### Finding the thickness of a film with (001) faces that gives BeO (P4_2/mnm) the wanted minimum direct gap

Here's the question: at which thickness of a film with (001) faces does the minimum direct gap of BeO (P4_2/mnm) reach 6.341 eV, to within 0.030 eV? We answer it with HSEsol calculations in VASP 6.6.1. One thing to keep in mind is that the structures were relaxed beforehand with a different method, PBEsol. The runs available to us cover 4, 6.7, 9.4 and 12.1 Å, and nothing in between.

The first run, at 9.4 Å, gives 6.995 eV. Since the value is above the target and one run doesn't show the direction, we add a second run at 12.1 Å, which gives 7.045 eV. We stepped away from the target there. On the other side, at 6.7 Å, the result is 6.851 eV. The last step helped, but only partly, so we push on to 4 Å and get 6.361 eV. Close enough to 6.341 eV, and the search ends after four runs.